**Finding the share of In replaced by Ga that gives ScIn3O6 (R3) a chosen volume per atom**

At which share of In replaced by Ga does the volume per atom of ScIn3O6 (R3) reach 12.06 Å³, within 0.10 Å³? Calculations with PBE in VASP answer this. Calculations are available only at 0, 33.3, 66.7 and 100 %.

The first run is made at 0 %. The result is 12.96 Å³.

A result that is too high at an extreme setting leaves settings on one side only. The search therefore continued with 33.3 %. This run gave 12.13 Å³.

The value is within the tolerance of the target, so the search stopped.